Searching crystals that contain magnesium for a chosen minimum direct gap

We search among 10 crystals that contain magnesium for one with a minimum direct gap of 0.82 eV. A difference of 0.20 eV is allowed. Each candidate is calculated in turn with G0W0@PBE in VASP 6.6.1. We did not relax the structures again. They had been relaxed with PBEsol before. For each candidate we already know the mean atomic mass:

```
candidate         structure  mean atomic mass (u)
MgGeN2                 R-3m                 31.24
CaMg2N2               P-3m1                 23.34
MgScGaC2              P-4m2                 32.60
Mg2CdN2               P-3m1                 37.81
Ba2MgSO6              Fm-3m                 42.70
MgO                   Pm-3n                 20.15
MgSiSbN                P3m1                 47.04
MgZnGe2O6                R3                 33.09
MgTiO3     cubic perovskite                 24.03
MgZn2O3                P3m1                 33.84
```

Earlier results for crystals that contain magnesium show a pattern. Those with a higher mean atomic mass mostly have a smaller minimum direct gap. We use this to choose the next candidate. Our first choice is MgZn2O3. The calculated minimum direct gap is 2.74 eV. The result is too high. A crystal with a higher mean atomic mass should help. We choose Ba2MgSO6, at 42.70 u, and get 3.46 eV. The result for Ba2MgSO6 moved away from the target, against the rule of thumb. So the mean atomic mass is not all that counts. We continue the search. Since the value exceeded the target, the next candidate was MgSiSbN, with a higher mean atomic mass of 47.04 u. Its result was 0.80 eV. This is the crystal we want. It took three runs to find it.